Selection among crystals that contain silicon by bulk modulus

One of 16 crystals that contain silicon is to be identified whose bulk modulus comes to 247.6 GPa, within 6.0 GPa. The candidates are calculated in turn with GFN1-xTB in tblite.

From earlier calculations, the mean nearest-neighbour distance of the candidates is as follows.

```
candidate,mean nearest-neighbour distance (Å)
Si4Ge7Sn (Cm),2.4603
Si5Sn3 (Pmm2),2.4781
Si3GeSn2 (Imm2),2.5082
Si7Ge2Sn7 (P3m1),2.5477
Si4Ge3Sn (Pm-3m),2.6611
ZrSi4GeN8 (Pm),1.7751
Si2CN4 (P2_1/m),1.5910
Si6SnPb (P-42m),2.4823
SiSn2 (P3m1),2.6250
ZrSi4GeN8 (F-43m),1.9277
Co6NiPtSi8 (R3),2.3706
Si4GeSn3 (Pm),2.4556
Si14GeSn (Amm2),2.4212
Si5SnC4 (R3m),1.9237
Si3Ge3Sn2 (Pm),2.4626
Si5SnN8 (Pm),1.7663
```

In earlier results for crystals that contain silicon, the mean nearest-neighbour distance and the bulk modulus mostly move in opposite directions, a larger mean nearest-neighbour distance corresponding to a lower bulk modulus. This trend directs the search.

1. The first calculation, for Si5SnN8, yields a bulk modulus of 147.2 GPa.
2. The result falls short of the target. The next candidate is therefore Si2CN4, whose mean nearest-neighbour distance is smaller at 1.5910 Å. Its result is 249.3 GPa.

This crystal is therefore the one sought, and the search ends.